Using PET-OMat-S in UPET, we look for the thickness of a film with (11-20) faces at which the mean nearest-neighbour distance of PdPt (R-3m) equals 2.6265 Å to within 0.0040 Å. For this question the available settings are 5.6, 7, 8.4 and 9.8 Å. Intermediate values cannot be run.

The first run, at 8.4 Å, gives 2.6958 Å. The value is above the target. With only one point we cannot tell the direction, so we try 5.6 Å next and get 2.6255 Å. The result lies within the tolerance, which completes the search after two runs.